A target minimum direct gap among crystals that contain selenium

Which of 12 crystals that contain selenium has a minimum direct gap of 1.0 eV, within 0.1 eV? We answer this one candidate at a time. Each calculation uses r2SCAN in VASP. The geometry of each crystal was first relaxed with PBE.

We already know the mean atomic mass of every candidate. The table lists these values.

<table>
<tr><th>candidate</th><th>structure</th><th>mean atomic mass (u)</th></tr>
<tr><td>Cd5Te3Se2</td><td>R3m</td><td>110</td></tr>
<tr><td>Zn3CdTe2Se2</td><td>P-4m2</td><td>90</td></tr>
<tr><td>Mg7Te6Se</td><td>R-3m</td><td>72</td></tr>
<tr><td>HfSe2</td><td>P4_2/nmc</td><td>112</td></tr>
<tr><td>LuAlSe3</td><td>C2/m</td><td>88</td></tr>
<tr><td>ZrHf3Se8</td><td>Immm</td><td>105</td></tr>
<tr><td>Pd2TeSe3</td><td>P2_1</td><td>96</td></tr>
<tr><td>Zn5Se2S3</td><td>R3m</td><td>58</td></tr>
<tr><td>Cd3Hg2Te4Se</td><td>I-4m2</td><td>133</td></tr>
<tr><td>In4Te2SeS</td><td>Cm</td><td>103</td></tr>
<tr><td>CsBiP2Se6</td><td>P2_1</td><td>88</td></tr>
<tr><td>BaHgPbSe3</td><td>P-6</td><td>130</td></tr>
</table>

We limit the rule to crystals that contain selenium. For these, earlier results show that a higher mean atomic mass mostly means a smaller minimum direct gap. The next candidate is chosen accordingly.

First candidate: Zn5Se2S3, with a minimum direct gap of 1.9 eV. This is too high. So a crystal with a higher mean atomic mass comes next. That is LuAlSe3, with a mean atomic mass of 88 u. It gives 1.8 eV. Too high. The next candidate needs a higher mean atomic mass. We take HfSe2, at 112 u. The result is 0.6 eV. The result lies below the target. So we move to a lower mean atomic mass. Pd2TeSe3, with 96 u, gives 1.0 eV. This crystal fits. The search is complete after four runs.